Screening of crystals of space group R3m by density

Among 11 crystals of space group R3m, the one with a density of 4.89 g/cm³, within 0.10 g/cm³, is sought. The density is calculated with PBE+D3 in SIESTA 5.4.2 for one candidate at a time.

The mean atomic mass of each candidate is already known and is listed in the following table.

| candidate | mean atomic mass (u) |
|---|---|
| MgZnIN | 57.65 |
| In2TeSe | 109.05 |
| Al2TeSe | 65.13 |
| MgZn3CdSe5 | 72.77 |
| Al7GaP8 | 31.65 |
| Cd5Te4Se | 115.14 |
| RbClO3 | 33.78 |
| BaCaCl2F2 | 47.72 |
| Ga2TeSe | 86.50 |
| Hg5TeSeS3 | 130.57 |
| ZnHg4S5 | 102.80 |

Candidates are selected using a trend found in earlier results for crystals of space group R3m: those with a higher mean atomic mass mostly have a higher density.

The calculation of BaCaCl2F2 is carried out first and gives 3.37 g/cm³.

A higher mean atomic mass is sought in the next candidate because the last result lies below the target. This leads to Ga2TeSe, with 86.50 u, which gives 5.06 g/cm³.

A linear estimate from the last two results places the target near a mean atomic mass of 82.60 u. The closest remaining candidate is MgZn3CdSe5, at 72.77 u, which yields 4.84 g/cm³.

With this result inside the tolerance, the crystal is identified as the one sought, after three runs.